# The thickness of a hydrogen-capped film with (111) faces at which Si (diamond) reaches a given ionisation energy

Let us ask at what thickness of a hydrogen-capped film with (111) faces the ionisation energy of Si (diamond) equals 4.71 eV, allowing a tolerance of 0.01 eV. The answer comes from calculations with PBEsol, made in VASP 6.6.1. For this question the available settings are 6.3, 9.4, 12.5 and 15.7 Å, and the answer must be drawn from among them.

The search starts at 6.3 Å, where the calculation gives 4.88 eV.

A value that is too high at the very edge of the range leaves only one side to search. Of the settings on that side, 12.5 Å comes next. It gives 4.73 eV.

The step was in the right direction but too short. A run further on, at 15.7 Å, gives 4.70 eV.

This is close enough to the target, and no further run is needed.